We want a crystal with an electron affinity of 4.02 eV, to within 0.10 eV, from a list of 14 films with (10-10) faces. The calculations, with PBEsol in CP2K, go one candidate at a time.

Earlier calculations already provide the band gap of each candidate, as listed below.

```
candidate          crystal structure                     film  band gap (eV)
Sc5AlN6(10-10)                  P31m                    5.4 Å          1.069
Mg2Zn3SnO6(10-10)                  –  10 Å, Sn at the surface          1.036
Ga5InN6(10-10)                  P31m                    4.9 Å          1.185
Ga5InAs6(10-10)                 P31m                   18.2 Å          0.716
ZnHgSe2(10-10)                P6_3mc                   10.8 Å          0.518
ZnS(10-10)                  wurtzite                    6.6 Å          2.347
VAlC2(10-10)                  P6_3mc                    5.7 Å          0.387
BaCa2F6(10-10)                 P-3m1                   14.0 Å          5.741
SiC(10-10)                    P6_3mc          8.0 Å, H-capped          2.853
GaInO3(10-10)               P6_3/mmc                   11.5 Å          0.977
Cs5RbCl6(10-10)                P-3m1                   12.6 Å          3.182
CdPbSe2(10-10)                P6_3mc                    7.3 Å          1.288
Y2Sc4Ga3N9(10-10)                  –    8 Å, Y at the surface          0.917
Sc2GaN3(10-10)                     –   8 Å, Sc at the surface          0.780
```

The choice of candidates is guided by what earlier results show for films with (10-10) faces: a larger band gap usually comes with a smaller electron affinity.

Starting with GaInO3(10-10), we find an electron affinity of 5.18 eV. The result is above the target. Turning to a crystal with a larger band gap, we pick ZnS(10-10) (2.347 eV) and get 3.65 eV. To bring the value up toward the target, we take CdPbSe2(10-10), with a smaller band gap of 1.288 eV. Its result is 4.02 eV. The target of 4.02 eV has now been reached closely enough, and this crystal ends the search after three runs.